### Adjusting biaxial strain in the (001) plane to obtain a given strain normal to the plane for MnHgTe2 (P-4m2)

For MnHgTe2 (P-4m2), we seek the biaxial strain in the (001) plane that brings the strain normal to the plane to 2.1 %, allowing a deviation of 0.2 %. The values come from MACE calculations with MACE-MPA-0. Calculations are available at -1.5, -0.75, +0.75 and +1.5 % and at no other settings.

At +0.75 %, the starting point, the result is -0.9 %. It is known that a crystal that is stretched in a plane usually gets thinner across it. Given a value that is too low, the search turns to -1.5 %, where the result is 2.0 %. With this result inside the tolerance, the search stops here, having taken two runs.